**Biaxial strain in the (100) plane as a route to a target volume per atom in Ti2PdPtSi2 (Pmn2_1)**

The question is at which biaxial strain in the (100) plane the volume per atom of Ti2PdPtSi2 (Pmn2_1) reaches 15.378 Å³, within 0.020 Å³. Calculations with PBE in VASP 6.6.1 answer it. Calculations are available only at 0, +1, +2 and +3 %, so the answer must be chosen from these settings.

A first calculation at 0 % yields 14.951 Å³. The value so far is too low. Since stretching a crystal usually gives it more volume, the next run uses +2 %, which gives 15.248 Å³.

A straight line through the two latest results gives about +2.9 % for the target. The nearest available setting, +3 %, yields 15.385 Å³. This meets the target of 15.378 Å³ within the tolerance, and no further runs are needed.